The search for a specified minimum direct gap among crystals of space group R-3 that contain oxygen

Which of 11 crystals of space group R-3 that contain oxygen has a minimum direct gap of 1.661 eV, to within 0.100 eV? To answer this, the minimum direct gap is calculated for one candidate at a time, with PBE in GPAW. Before these calculations, the structures were relaxed with PBEsol.

For each candidate we already know the mean atomic mass, as listed below.

```
candidate,mean atomic mass (u)
Na2NbBiO6,44.4
GaBiO3,65.3
Li8GeO6,14.9
Li2NbSbO6,32.5
Si3GeO8,23.7
AlBiO3,56.8
Ga3InO6,42.0
InBiO3,74.4
Na2NbSbO6,35.7
Al2O3,20.4
SnPbB2O6,44.4
```

For crystals of space group R-3 that contain oxygen, previous results indicate that the minimum direct gap is mostly smaller where the mean atomic mass is higher. The search makes use of this when choosing the next crystal. We start with AlBiO3. Its minimum direct gap is 3.339 eV. The result is above the target. We therefore move to a higher mean atomic mass and take InBiO3 (74.4 u), which gives 1.653 eV. At 1.653 eV, the result for InBiO3 is close enough to 1.661 eV, and two runs were needed to find it.